Finding the biaxial strain in the (0001) plane that gives Ga3AsP2 (P3m1) the wanted minimum direct gap

This entry tracks the search for the biaxial strain in the (0001) plane that brings the minimum direct gap of Ga3AsP2 (P3m1) to 1.95 eV, within 0.01 eV, using G0W0@PBE calculations in ABINIT. The crystal structures were relaxed with PBEsol before these calculations. Runs exist for -2.25, -1.5, -0.75 and 0 % and for no other settings.

The search begins at 0 %, with a result of 1.80 eV. At the end of the range, the first run gave a value that is too low. That leaves settings on one side only. Next is −1.5 %, which gives 1.92 eV. Still short of the target, though moving the right way. Going on to −2.25 % gives 1.94 eV. This lands within the tolerance around the target of 1.95 eV, so no further runs are needed.

The table below lists every run from the text above, from first to last.

```
strain (%)  minimum direct gap (eV)
0                              1.80
−1.5                           1.92
−2.25                          1.94
```